Debye temperature across crystals that contain silicon: locating a wanted value

This search goes through 13 crystals that contain silicon to find one whose Debye temperature is 547.4 K, within 10.0 K. Candidates are run one at a time with PBEsol in the unnamed plane-wave code. For each candidate, the volume per atom is already available from earlier calculations. The values are as follows.

| candidate | structure | volume per atom (Å³) |
|---|---|---|
| TiNi4SiO8 | F-43m | 9.656 |
| HfTi2MoSi4 | Pm | 14.842 |
| TiNbSi2Ge2 | F222 | 14.878 |
| K2La2Si3O10 | I4/mmm | 11.415 |
| SiSn5 | P-3m1 | 32.203 |
| ThRu3Si2 | P6/mmm | 16.088 |
| MgAg2SiSe4 | I-42m | 24.570 |
| BaPdSiGe2 | I4mm | 20.434 |
| NbSiC2 | P6_3mc | 12.175 |
| Cd2SiGeAsP3 | P1 | 22.161 |
| Nb2V2Si4As3P | I4mm | 14.682 |
| Mg3ZnSi2 | Pn-3m | 19.913 |
| Zn2SiGeSb4 | I-4 | 27.550 |

Earlier results for crystals that contain silicon show that those with a larger volume per atom mostly have a lower Debye temperature. This guides which candidate to try next. The search begins with BaPdSiGe2, whose Debye temperature is 311.0 K. Since the value is too low, we pick TiNi4SiO8, whose volume per atom is smaller at 9.656 Å³. The calculation gives 560.2 K. The linear estimate from the last two results is a volume per atom of about 10.210 Å³. We take K2La2Si3O10, the nearest candidate left with 11.415 Å³, and obtain 544.8 K. This is the crystal the search was looking for.